The task is to find the biaxial strain in the (001) plane at which SrNbO3 (cubic perovskite) has an in-plane stress of 4.159 GPa, to within 0.900 GPa. I use PET-OMat-S in UPET for the runs. Calculations can be run at -2.4, -1.2, +1.2 and +2.4 %, but not at values in between or beyond these.

The run at -1.2 % comes first and gives -4.601 GPa. The value so far is too low. Since more stretching needs more tensile stress, I moved to +1.2 %, which gave 3.966 GPa. This meets the target: +1.2 % gives 3.966 GPa. I needed two runs.